This memo describes a search among 9 crystals that contain sulfur for a crystal whose density is 6.64 g/cm³, within 0.06 g/cm³. Each candidate is calculated in turn with PET-MAD-S 1.6 in UPET 0.3.1. The table below lists the mean atomic mass of each candidate, which is already known.

```
candidate	mean atomic mass (u)
GeAs2Te2S2 (Imm2)	77.40
CdHgS2 (Pmc2_1)	94.28
GaInCdS4 (Ama2)	60.74
CdAg2SnSe2S2 (Fmm2)	83.62
Cd3Se2S (Immm)	87.87
Ge2TeS (R-3m)	76.23
TlNi2S2 (I4/mmm)	77.18
Cd2TeS (R-3m)	96.12
MgZn3Bi2S (P4/mmm)	95.78
```

The selection is guided by a trend seen in earlier results for crystals that contain sulfur: a higher mean atomic mass mostly comes with a higher density. Starting with Ge2TeS, the calculated density is 5.44 g/cm³. That is too low. A candidate with a higher mean atomic mass is needed, so CdHgS2 (94.28 u) comes next and gives 6.07 g/cm³. This is too low, so the next candidate has a higher mean atomic mass: Cd2TeS, whose mean atomic mass is 96.12 u. It gives 6.65 g/cm³. This crystal meets the requirement, and the search ends here.